# Locating a prescribed elastic constant C11 among crystals that contain boron

Among 8 crystals that contain boron, a crystal is sought whose elastic constant C11 lies within 10.00 GPa of 224.69 GPa. The elastic constant C11 is obtained candidate by candidate from MACE-MPA-0 calculations in MACE.

Earlier calculations provide the volume per atom for every candidate, as set out in the following table.

```json
[
  {"candidate": "ScVIr6B", "structure": "F-43m", "volume per atom (Å³)": 14.010},
  {"candidate": "Al2BN3", "structure": "P3m1", "volume per atom (Å³)": 9.093},
  {"candidate": "InBPN", "structure": "P3m1", "volume per atom (Å³)": 14.213},
  {"candidate": "Fe6Ge2B", "structure": "P-62m", "volume per atom (Å³)": 11.203},
  {"candidate": "ScBS3", "structure": "I-4m2", "volume per atom (Å³)": 17.643},
  {"candidate": "Hf4Cr2BN", "structure": "P-3m1", "volume per atom (Å³)": 15.841},
  {"candidate": "Fe2Co21B6", "structure": "Fm-3m", "volume per atom (Å³)": 9.809},
  {"candidate": "NbVBC", "structure": "R3m", "volume per atom (Å³)": 10.617}
]
```

Among crystals that contain boron, earlier results indicate that a larger volume per atom mostly goes with a lower elastic constant C11. The selection of candidates is guided accordingly.

The search started from NbVBC, for which the calculated elastic constant C11 is 472.64 GPa. Because the result is too high, a candidate with a larger volume per atom followed, namely Hf4Cr2BN with 15.841 Å³. The calculated value is 172.73 GPa. Joining the last two results by a straight line gives a volume per atom of about 14.936 Å³ for the target. Among those left, InBPN (14.213 Å³) is nearest, and its result was 125.15 GPa. The result for InBPN did not follow the rule of thumb and moved away from the target. The volume per atom is therefore not the sole determinant, and the search continues. As the value is too low, the search moved to a smaller volume per atom, taking Fe6Ge2B (11.203 Å³). The outcome was 224.56 GPa. As this agrees with the target of 224.69 GPa, the crystal in question is the one sought, found after four runs.